Which biaxial strain in the (001) plane gives AgHgAsS3 (Cc) a mean nearest-neighbour distance of 2.331 Å, within 0.002 Å? Runs with r2SCAN in VASP 6.6.1 settle it. The available settings are -4.5, -3, -1.5 and 0 %, and no others.

At 0 %, the first result is 2.344 Å. So far the result is too high, and stretching a crystal usually moves its atoms apart. The search therefore moves to −1.5 % and obtains 2.334 Å. The target is still not reached after a step in the right direction, so the next run is at −3 %: 2.326 Å. Result: no suitable setting. The target 2.331 Å falls between the results of the adjacent settings −3 % and −1.5 %, both outside the tolerance. Best is −1.5 %, with 2.334 Å, and a linear estimate gives about −2.1 %.